Which of the crystals that contain silicon has the wanted minimum direct gap

The task is to pick from 9 crystals that contain silicon one whose minimum direct gap is 6.1 eV, to within 0.2 eV. I run G0W0@LDA calculations in ABINIT for one candidate after another. I did not relax the structures again, as this had been done beforehand with PBE.

Below is the mean atomic mass of every candidate, known before the search.

| candidate | mean atomic mass (u) |
|---|---|
| SiSnC2 (P-4m2) | 42.70 |
| TiSiC2 (P-4m2) | 24.99 |
| SiGe2 (P3m1) | 57.78 |
| ZrPtSi (half-Heusler) | 104.80 |
| SiC (wurtzite) | 20.05 |
| SiGeO4 (Cmmm) | 27.45 |
| SnSiO4 (Cmmm) | 35.13 |
| SnSiO4 (F-43m) | 35.13 |
| CaSiO3 (cubic perovskite) | 23.23 |

In earlier results for crystals that contain silicon, the minimum direct gap is mostly smaller when the mean atomic mass is higher. This tells me which candidate to try.

For CaSiO3, my first candidate, I obtain 6.8 eV. The result is above the target. Next I try SnSiO4 (F-43m), whose mean atomic mass is higher (35.13 u), and obtain 6.0 eV. This crystal meets the requirement, and the search ends.